## Adjusting thickness of a film with (110) faces in GaP (zinc blende) until the ionisation energy matches the target

I am searching for the thickness of a film with (110) faces that brings the ionisation energy of GaP (zinc blende) to 5.739 eV, within 0.009 eV. Each run is an HSE06@PBE calculation in GPAW 26.7.0. The crystal structures had been relaxed with PBE before these calculations. The settings open to me are 3.9, 7.8, 11.7 and 15.6 Å, and nothing else.

At 11.7 Å the result is 5.762 eV. The value is above the target. To find out which way to move, I ran 7.8 Å, which gives 5.818 eV. Wrong direction. Next is 15.6 Å, on the other side, which gives 5.739 eV. Good enough: the result is within tolerance, and I made three runs in total.